Find the strain along [001] under uniaxial stress for which the transverse strain of Sn4SeS7 (Cm) is -0.702 %, to within 0.070 %. The transverse strain comes from LDA calculations in CP2K. The available settings are -2, -1, +1 and +2 %. There are no runs at any other setting.

At -1 %, the result is 0.335 %.

Current value: too high. The physics says that a crystal that is stretched in one direction usually shrinks across it, so the next setting is +2 %, and it yields -0.708 %.

This lies within the tolerance of the target, and the search is done.